The task: find which of 11 crystals of space group I4/mmm reaches a Debye temperature of 446.80 K, within 20.00 K, calculating one candidate at a time with PET-MAD-S 1.6 in UPET 0.3.1.

The mean atomic mass of each candidate is already known:

```
candidate  mean atomic mass (u)
Zr2N2O                       45
Sc2GaN3                      34
Ti2AlCu                      47
Cu2AgAu                     108
Nb2Ru                        96
ZrHf4N5                      88
TiAl3                        32
Ta2S5                        75
Ca2Sb                        67
Sc2AlGaN4                    30
Al                           27
```

The choice is guided by earlier results for crystals of space group I4/mmm: where the mean atomic mass is higher, values of Debye temperature are mostly lower. For Cu2AgAu, the first candidate, the Debye temperature is 237.73 K. The value is too low, so Ta2S5 is tried next for its lower mean atomic mass of 75 u. It gives 257.58 K. That is too low, so a crystal with a lower mean atomic mass comes next: Ti2AlCu, with 47 u. It gives 440.74 K. The search therefore ends here with the crystal sought.